For SrO2 (Cmcm), the question is which share of Sr replaced by Ba brings the lattice parameter c to 4.9864 Å within 0.0050 Å. Calculations with HSE06 in the unnamed plane-wave code were used to find out. The calculations were limited to the settings 0, 6.25, 12.5 and 25 %. Any answer therefore refers to one of these values rather than to a point in between.

I started at 0 %, which gives 4.8934 Å. The first run used the setting at one end of the available range, and the value it gave was too low. This meant that only the settings on one side of it were left to try, so the next run used 12.5 %, which gave 4.9427 Å.

A straight line through the last two runs reaches the target at about 23.6 %. The nearest available setting is 25 %, which gives 4.9846 Å. This is within the tolerance, so the search ended here.

All the calculations mentioned so far are collected in the table below, in chronological order.

| share replaced (%) | c (Å) |
|---|---|
| 0 | 4.8934 |
| 12.5 | 4.9427 |
| 25 | 4.9846 |